Determination of the biaxial strain in the (001) plane at which YHg (CsCl type) reaches a specified density

The question addressed here is what biaxial strain in the (001) plane gives YHg (CsCl type) a density of 9.88 g/cm³, within 0.01 g/cm³. It is answered by a sequence of PBEsol calculations in VASP 6.6.1. Calculations are available only at the following settings: -2, -1, 0, +1 and +2 %.

Starting at 0 %, the value obtained is 9.75 g/cm³. So far the result is too low. It is known that stretching a crystal usually lowers its density. The search therefore moves to -1 %, which yields 9.82 g/cm³. Linear estimation from the two latest results suggests a setting of about -1.9 %. The nearest one available, -2 %, returns 9.88 g/cm³. This value meets the target of 9.88 g/cm³ within the tolerance, which concludes the search.